This search looks for the share of Ge replaced by C that brings the lattice parameter b of Si4Ge3Sn (P3m1) to 4.0254 Å, to within 0.0300 Å, using PBE in CP2K 2026.2. Because runs can only be performed at 0, 33.3, 66.7, 83.3 and 100 %, the question comes down to choosing among these settings.

At 83.3 %, the opening run comes out at 3.4850 Å. That is too low, but a single run does not reveal which way to go, so a second run follows at 33.3 %. It gives 3.8173 Å.

On a linear estimate, the target lies at about 2 %. The nearest setting that can be used is 0 %, and it gives 4.0312 Å. The result sits close enough to the target to count as a hit, and the search finishes after three runs.

The table below lists every run described above, in the order in which it was carried out.

| share replaced (%) | b (Å) |
|---|---|
| 83.3 | 3.4850 |
| 33.3 | 3.8173 |
| 0 | 4.0312 |